Among 13 crystals that contain niobium, one with a maximum zone-centre phonon frequency without LO shift of 373.4 cm⁻¹, within 30.0 cm⁻¹, was searched for by calculating candidates one by one with PET-MAD-S 1.6 in UPET 0.3.1.

Values of the mean nearest-neighbour distance from earlier calculations are available for all candidates and are collected in the table below.

\begin{tabular}{lr}
\hline
candidate & mean nearest-neighbour distance (Å) \\
\hline
NbWCO (Pmma) & 2.1209 \\
NbGaS4 (R-3m) & 2.5529 \\
Ta2NbAsO10 (Amm2) & 1.8104 \\
NbMoAs2 (P2\_1/m) & 2.5443 \\
HfNbW4C6 (P3m1) & 2.1851 \\
HfNb2V2N5 (R3m) & 2.1372 \\
TaNb6C7 (P-6m2) & 2.2694 \\
NbSi3Ge2C2 (P3m1) & 2.0529 \\
NbIrRu2 (P4/mmm) & 2.7353 \\
NbW2SiGe5 (Cm) & 2.6753 \\
Ta2Nb2AsP3 (C2) & 2.5382 \\
NbCu2Pt (P4/mmm) & 2.6889 \\
NbWMo2 (Heusler) & 2.7653 \\
\hline
\end{tabular}

In earlier results for crystals that contain niobium, those with a larger mean nearest-neighbour distance were mostly found to have a lower maximum zone-centre phonon frequency without LO shift, and the candidates were selected accordingly.

For NbSi3Ge2C2, the first candidate, the calculated maximum zone-centre phonon frequency without LO shift is 740.7 cm⁻¹. Next, Ta2Nb2AsP3 was chosen for its larger mean nearest-neighbour distance of 2.5382 Å, since the previous value was too high. It yields 375.9 cm⁻¹. This crystal is therefore the one sought, and the search ended after two runs.